**Finding a crystal with a set work function among films that contain silicon**

We are looking among 10 films that contain silicon for one with a work function of 4.04 eV, to within 0.06 eV. Each candidate is calculated separately with PBEsol in GPAW 26.7.0.

For each candidate, the mean nearest-neighbour distance is known from earlier calculations and is given in the following table.

```
candidate	crystal structure	film	mean nearest-neighbour distance (Å)
Ti5Si2Ge8(010)	–	11 Å, Si at the surface	2.587
ZrSi2(001)	Cmcm	3.7 Å	2.487
Na2MgAlSi2(100)	–	8 Å, Mg at the surface	2.710
Pt2SiGe(100)	Pmn2_1	5.4 Å	2.411
ZrTa2W3Si3(010)	–	9 Å, Zr at the surface	2.537
W2MoSi6(100)	C2/m	15.7 Å	2.565
Si4GeC(010)	Imm2	5.4 Å	2.146
MoSi2(0001)	P6_222	11.0 Å	2.501
Ti2Si3Ge(010)	P2/c	8.3 Å	2.526
CoWSi(110)	–	8 Å, W at the surface	2.313
```

Among films that contain silicon, a larger mean nearest-neighbour distance mostly goes with a smaller work function, according to earlier results. This tells us where to look first.

We start with CoWSi(110), which gives 5.15 eV.

Above target, so we go to Ti5Si2Ge8(010), whose mean nearest-neighbour distance is larger at 2.587 Å. Result: 4.66 eV.

Too high. The next candidate is Na2MgAlSi2(100), with a larger mean nearest-neighbour distance of 2.710 Å, and it gives 3.71 eV.

End of search, three runs in total. To reach 4.04 eV, the crystal would need a mean nearest-neighbour distance between 2.587 Å and 2.710 Å, as both the results and the search rule indicate. None of the remaining untried candidates lies there. The closest value we obtained was 3.71 eV, for Na2MgAlSi2(100).